We want the biaxial strain in the (001) plane at which BaSn2PbO6 (I-42m) has an in-plane stress of -3.436 GPa, give or take 0.600 GPa, and find it with PBE in CP2K. Any answer must be taken from the settings that can actually be run, which are -3, -1.5, +1.5 and +3 %.

The search begins with a run at +3 %, giving 5.765 GPa.

So far the result is too high, and we know that more stretching needs more tensile stress. That points to -1.5 % as the next setting. It gives -3.306 GPa. That is within the tolerance, and the search is complete.